Locating a target maximum zone-centre phonon frequency without LO shift among crystals of two elements

Among 9 crystals of two elements, one with a maximum zone-centre phonon frequency without LO shift of 95.95 cm⁻¹, within 10.00 cm⁻¹, is sought. The maximum zone-centre phonon frequency without LO shift is calculated for one candidate after another with PET-OMat-S in UPET 0.3.1. Values of the mean nearest-neighbour distance, obtained in earlier calculations, are given for each candidate in the following table.

\begin{tabular}{lrr}
\hline
candidate & structure & mean nearest-neighbour distance (Å) \\
\hline
Ta3Si5 & Pmmm & 2.573 \\
Si3Sn & P-4m2 & 2.452 \\
La3Pb & Cu3Au type & 3.593 \\
ZrZn3 & Cu3Au type & 2.879 \\
Mo8N5 & Cmmm & 2.128 \\
FeCu & P4/mmm & 2.481 \\
Si7Pb3 & I-4m2 & 2.528 \\
NbSi & Cmmm & 2.603 \\
Al7Ag & R-3m & 2.825 \\
\hline
\end{tabular}

The choice is guided by earlier results for crystals of two elements, in which those with a larger mean nearest-neighbour distance mostly have a lower maximum zone-centre phonon frequency without LO shift.

As the first candidate, Ta3Si5 is calculated, and its maximum zone-centre phonon frequency without LO shift comes out as 403.18 cm⁻¹.

The value lies above the target. The next candidate, La3Pb, has a larger mean nearest-neighbour distance (3.593 Å) and yields 96.50 cm⁻¹.

This crystal is therefore the one sought, and the search is ended.